This search asks at which biaxial strain in the (001) plane the band gap of Si2N2O (Cmc2_1) reaches 6.662 eV, within 0.020 eV. HSE06 calculations in the unnamed code answer it. The crystal structures come from an earlier relaxation with PBEsol. Runs exist only at the following settings: -2.4, -1.6, -0.8 and 0 %.

The search begins at 0 %, which gives 6.525 eV.

A value that is too low at the outermost setting leaves only one direction open. The search therefore tries −1.6 % next and obtains 6.789 eV.

The last two runs, joined by a straight line, point to about −0.83 %. The closest available setting, −0.8 %, gives 6.651 eV.

This value falls within the tolerance of the target, so the search ends here after three runs.